Our question: which of 11 films with (10-10) faces has an ionisation energy of 5.11 eV, within 0.04 eV? We calculate the ionisation energy for one candidate at a time, with PBE in VASP. The crystal structures were relaxed beforehand, with PBEsol. Earlier calculations give the band gap of each candidate. They are listed below.

| candidate | crystal structure | film | band gap (eV) |
|---|---|---|---|
| ZnO(10-10) | wurtzite | 11.2 Å | 0.91 |
| MgO(10-10) | – | 12 Å, Mg at the surface | 3.14 |
| AlIn3N4(10-10) | – | 12 Å, Al at the surface | 0.50 |
| CdSe(10-10) | wurtzite | 11.2 Å | 1.21 |
| AgCl(10-10) | wurtzite | 7.3 Å | 1.49 |
| Al2GaInO6(10-10) | P-3m1 | 11.0 Å | 1.67 |
| SiGe3(10-10) | P6_3mc | 13.7 Å, H-capped | 0.63 |
| InAs(10-10) | wurtzite | 14.9 Å | 0.45 |
| ZnTe(10-10) | wurtzite | 11.1 Å | 1.72 |
| Ti2InN3(10-10) | P-3m1 | 5.3 Å | 0.88 |
| Sn3Se2S(10-10) | P-3m1 | 7.2 Å | 0.67 |

Among films with (10-10) faces, a larger band gap mostly goes with a higher ionisation energy. This guides our choice.

1. We begin with MgO(10-10). Its calculated ionisation energy is 5.30 eV.
2. Since the value exceeds the target, the next candidate should have a smaller band gap. This is ZnTe(10-10), at 1.72 eV, which yields 5.11 eV.

We have found the crystal we were looking for. The search is over.